We sought, among 8 crystals that contain calcium, one with a minimum direct gap of 2.35 eV, within 0.10 eV. The minimum direct gap was calculated for one candidate at a time, using PBEsol+D3(BJ) in GPAW 26.7.0. All calculations were performed on structures relaxed beforehand with PBE+D3(BJ).

Already known for all candidates, the mean atomic mass is shown below.

| candidate | structure | mean atomic mass (u) |
|---|---|---|
| CaCdCl4 | C2/m | 49.0 |
| CaHBr | P4/nmm | 40.3 |
| CaBiS2F | P4/nmm | 66.4 |
| CaHgCl4 | P-4m2 | 63.7 |
| CaMg2Cl6 | C2/m | 33.5 |
| Ca2CdSnCl8 | P4mm | 49.6 |
| CaMgCd2Cl8 | P2/m | 47.7 |
| CaB2I8 | P-3m1 | 97.9 |

Among crystals that contain calcium, a higher mean atomic mass has mostly gone with a smaller minimum direct gap in earlier results. The search was guided by this relation. Starting with CaMg2Cl6, we obtain a minimum direct gap of 4.96 eV. Next, CaBiS2F was chosen for its higher mean atomic mass of 66.4 u, since the previous value was too high. It yields 0.69 eV. Assuming a linear relation between the last two points, the target corresponds to a mean atomic mass of roughly 53.6 u. Among the candidates left, Ca2CdSnCl8 is closest at 49.6 u, and it yields 2.28 eV. With this result within the tolerance, the crystal meets the target of 2.35 eV, and no further candidates were examined.